The aim was to find the biaxial strain in the (111) plane at which AlRu (CsCl type) has a density of 8.07 g/cm³, to within 0.01 g/cm³, using PBEsol calculations in Quantum ESPRESSO. Calculations are available only at -2.25, -1.5, -0.75 and 0 %, so the answer is limited to these settings.

A first calculation at -2.25 % yields 8.31 g/cm³. The value so far is too high, and since stretching a crystal usually lowers its density, the next run moved to -0.75 %, which gave 8.16 g/cm³. From a straight line through the two latest points, the target should lie at about +0.15 %. The closest setting, 0 %, gives 8.07 g/cm³. This is within the tolerance, which ends the search after three runs.